**Selecting a crystal with a target maximum atomic spin moment from crystals that contain manganese**

To identify a crystal with a maximum atomic spin moment of 3.5 μB (tolerance 0.1 μB) among 8 crystals that contain manganese, r2SCAN calculations were run in the unnamed code for one candidate at a time. Structural relaxation had been carried out beforehand with PBEsol, and those structures were used without change.

Previously calculated values of the density of states at the Fermi level for the candidates are summarised below.

```
candidate,structure,DOS at the Fermi level (states/eV per atom)
MnNi3,Cu3Au type,0.4
MnTe,rock salt,0.4
Sr2Mn2ZnSn3,I4mm,0.6
Sr2Mn2ZnBi3,I4mm,0.3
Sr2Mn2ZnSb3,I4mm,0.3
Y2MnNiPb2,P-4m2,0.3
Mn4Co4CN,P4/mmm,0.7
Mn4Co4CO,P4/mmm,0.5
```

Earlier results for crystals that contain manganese showed that those with a higher density of states at the Fermi level mostly had a smaller maximum atomic spin moment. This guided the choice of candidates. For Y2MnNiPb2, the first crystal calculated, the result was 4.0 μB. The result was too high, so a crystal with a higher density of states at the Fermi level was chosen next: MnNi3, with a density of states at the Fermi level of 0.4 states/eV per atom. It gave 3.5 μB. At 3.5 μB, the value for MnNi3 satisfied the target.